Target for this search: a formation energy of -1.386 eV/atom, within 0.040 eV/atom, among 10 crystals of space group C2/m. The candidates are calculated one by one with PBE in GPAW.

The mean atomic mass is already known for every candidate and is listed below.

```
candidate   mean atomic mass (u)
TaWSi2Ge2                     94
Hf6TaSi7                     103
Na2LiBi3S6                    73
Ta3Nb2C5                      79
Y5InN6                        54
TiZnTl2S4                     81
La2AlNiO6                     46
MgCdSe2O8                     35
In3Cu5O4                      61
NbWSi4                        65
```

Among crystals of space group C2/m, a higher mean atomic mass has in earlier results mostly gone with a higher formation energy, and the selection is made accordingly. First, TaWSi2Ge2 was calculated, giving -0.189 eV/atom. The result exceeds the target. The next candidate is therefore Y5InN6, whose mean atomic mass is lower at 54 u. Its result was -1.373 eV/atom. The result matches the target of -1.386 eV/atom, so this is the crystal that was looked for. The search took two runs.